We search for the biaxial strain in the (100) plane that brings the volume per atom of TaNb2CN2 (C2) to 10.84 Å³ within 0.03 Å³, using LDA in VASP. Runs are available at 0, +1.2, +2.4 and +3.6 % and at no other setting.

At 0 %, the first calculation yields 10.68 Å³. The value so far is too low. Since stretching a crystal usually gives it more volume, the search moves to +1.2 %, which gives 10.85 Å³. That meets the target of 10.84 Å³: +1.2 % gives 10.85 Å³, and the search ends after two runs. Between the runs, the value would reach exactly 10.84 Å³ at about +1.13 %.